Using PBEsol in SIESTA 5.4.2, I searched for the pressure at which TiTaGaO6 (P4_2nm) has a lattice parameter a of 4.5904 Å, with a tolerance of 0.0030 Å. In practice, runs were possible at the following settings and no others: 0, 2.5, 5 and 7.5 GPa.

Starting at 0 GPa gives a value of 4.6297 Å. It is known that pressure usually shortens the lattice parameters. As the result up to this point was too high, this pointed towards 2.5 GPa, which gave 4.6093 Å. The last two runs, joined by a straight line, point to about 4.8 GPa. At 5 GPa, the closest setting to that, the value is 4.5901 Å. This is within the tolerance, so the search ended here.